To find the thickness of a film with (001) faces giving Na4SnS4 (P-42_1c) a band gap of 3.000 eV (tolerance 0.006 eV), a series of HSE06@PBE calculations was carried out in GPAW. These calculations start from structures that had already been relaxed with PBE. Runs can be carried out at 3.5, 7, 10.5 and 14 Å, and nowhere in between.

The first run, at 3.5 Å, gives 3.119 eV. With the first result too high at an end of the range, only one side of the settings was left to try. Setting 10.5 Å came next and yielded 3.029 eV. Still short of the target, though in the right direction. Going further, to 14 Å, gives 3.001 eV. As this is within the tolerance around the target, the search ends.